This record addresses the following question: at which biaxial strain in its plane does the ionisation energy of CdI2 (single layer) reach 6.444 eV, within 0.020 eV? The answer is determined by calculations with LDA in CP2K 2026.2. Calculations are available only at the following settings: -2, -1, 0, +1 and +2 %.

Starting at -1 %, the value obtained is 6.316 eV.

The value is lower than required. A second run, at -2 %, is needed to see which way it changes, and it gives 6.219 eV.

From the last two points, a linear estimate puts the target at roughly +0.3 %. The nearest setting is 0 %, where the result is 6.407 eV.

The change was in the correct direction but too small, so the search continues to +1 %, which gives 6.494 eV.

No setting meets the tolerance. The target of 6.444 eV lies between the results for the neighbouring settings 0 % and +1 %, but neither is close enough. The closer of the two is 0 %, with 6.407 eV. A straight line between the two results reaches the target at about +0.4 %.

The following table gives all runs described above, in the order in which they were made.

```
strain (%)  ionisation energy (eV)
-1                           6.316
-2                           6.219
0                            6.407
1                            6.494
```